## Searching crystals that contain phosphorus for a chosen Young's modulus

Which of 8 crystals that contain phosphorus has a Young's modulus of 196.80 GPa, within 2.00 GPa? We calculate the Young's modulus with PET-OMat-S in UPET, one candidate at a time.

From earlier calculations, the candidates have the following values of formation energy.

| candidate | structure | formation energy (eV/atom) |
|---|---|---|
| Al6Ag2As3PTe4 | Fmm2 | -0.41 |
| AlGaIn3As4P | Cm | -0.30 |
| Al2Ga4Sb3P3 | Pm | -0.24 |
| Al4PN3 | Amm2 | -0.95 |
| Al5InAs4P2 | Pmm2 | -0.46 |
| CsBe4P3 | P4/mmm | -0.39 |
| Au4As5P | Cm | -0.02 |
| Ba2Pd4Ge3P | P4mm | -0.66 |

The choice of candidate is guided by earlier results for crystals that contain phosphorus, in which a higher formation energy mostly came with a lower Young's modulus.

First, we calculate AlGaIn3As4P. The result is 77.48 GPa. The value falls short of the target, so we go to a lower formation energy. For Al4PN3 (formation energy -0.95 eV/atom), the result is 196.03 GPa. With a result this close to 196.80 GPa, this crystal is the answer, found after two runs.